## Finding the pressure that gives TaVO5 (Pm) a chosen mean nearest-neighbour distance

Our task is to find the pressure for which the mean nearest-neighbour distance of TaVO5 (Pm) comes to 1.797 Å, allowing a deviation of 0.001 Å. The calculations are done with PET-OMAD-S in UPET 0.3.1. The calculations can only be run at the following settings: 0, 5, 10, 15 and 20 GPa.

We begin at 15 GPa and obtain 1.801 Å. The result so far is too high. Since pressure usually brings the atoms closer together, the next setting should lie on the side that corrects this, so we ran 20 GPa, which gave 1.796 Å. This meets the target: at 20 GPa, the value is 1.796 Å. The search took two runs. An interpolation between the runs suggests that about 19.00 GPa would give exactly 1.797 Å.